# Screening crystals that contain hafnium by formation energy

There are 10 crystals that contain hafnium to choose from. We want one whose formation energy is −1.59 eV/atom, to within 0.09 eV/atom. The formation energy is calculated for each candidate in turn, with VASP 6.6.1 at the HSE06 level.

We already have mean nearest-neighbour distances for all candidates from earlier calculations. They are listed below.

| candidate | structure | mean nearest-neighbour distance (Å) |
|---|---|---|
| HfS2 | Pca2_1 | 2.52 |
| Ba4ZrHfTi2O12 | I4/mmm | 2.17 |
| BaHfN2 | P4/nmm | 2.22 |
| MgHfN2 | I4_1/amd | 2.18 |
| Zr2HfTiS2O6 | C2 | 2.01 |
| HfO2 | Pca2_1 | 2.05 |
| HfTi3Se8 | P1 | 2.52 |
| HfIrSb | half-Heusler | 2.71 |
| Ca2HfO4 | I4/mmm | 2.08 |
| HfSe2 | Pca2_1 | 2.63 |

We pick candidates using earlier results for crystals that contain hafnium. In that group, mean nearest-neighbour distances and formation energies mostly rise together.

Candidate 1 is HfO2. It gives −3.73 eV/atom. The value falls short. HfSe2 has a larger mean nearest-neighbour distance, namely 2.63 Å. We calculate it and get −1.34 eV/atom. Too high. We move to a smaller mean nearest-neighbour distance and try HfS2 (2.52 Å). The result is −1.59 eV/atom. This crystal matches the target within the tolerance. The search is done.